**Which of the crystals of space group C2/m meets the maximum zone-centre phonon frequency without LO shift target**

Goal: find which of 11 crystals of space group C2/m has a maximum zone-centre phonon frequency without LO shift of 390.62 cm⁻¹, within 20.00 cm⁻¹. The maximum zone-centre phonon frequency without LO shift is calculated for one candidate at a time with PBEsol in GPAW 26.7.0.

Volume per atom of each candidate, from earlier calculations:

| candidate | volume per atom (Å³) |
|---|---|
| SrAl2Ga2 | 21.38 |
| LiAsSe2 | 20.53 |
| AlInCu2O4 | 11.84 |
| Li4BrCl3 | 17.25 |
| Sr2BiSbO6 | 14.66 |
| NaLiS2 | 18.29 |
| Ca2TaBiO6 | 13.82 |
| TaAs2 | 17.70 |
| TaNbC2 | 10.97 |
| Li2YBiS4 | 20.28 |
| Si2Ge | 20.99 |

The choice follows earlier results for crystals of space group C2/m: those with a larger volume per atom mostly have a lower maximum zone-centre phonon frequency without LO shift. A first calculation for TaAs2 gives 281.17 cm⁻¹. Since the value is too low, Sr2BiSbO6 is tried next for its smaller volume per atom of 14.66 Å³. It gives 654.97 cm⁻¹. A linear estimate from the last two results points to a volume per atom near 16.81 Å³. The closest remaining candidate is Li4BrCl3, at 17.25 Å³, which gives 400.54 cm⁻¹. That matches the target of 390.62 cm⁻¹ within the tolerance. Search done after three runs.